At which biaxial strain in the (010) plane does the strain normal to the plane of TiPO4 (Cmcm) reach 0.44 %, within 0.09 %? We answer this with PET-OMAD-S calculations in UPET. We can only run the calculations at -1, -0.5, +0.5 and +1 %.

At +1 %, the first result is -0.83 %. Because a crystal that is stretched in a plane usually gets thinner across it and the current value is too low, the next setting to try is +0.5 %. This yields -0.41 %. Following a straight line through the two latest results, the target should lie near -0.51 %. The run at -0.5 %, the nearest setting, gives 0.46 %. That result is close enough to the target of 0.44 %, and we stop after three runs.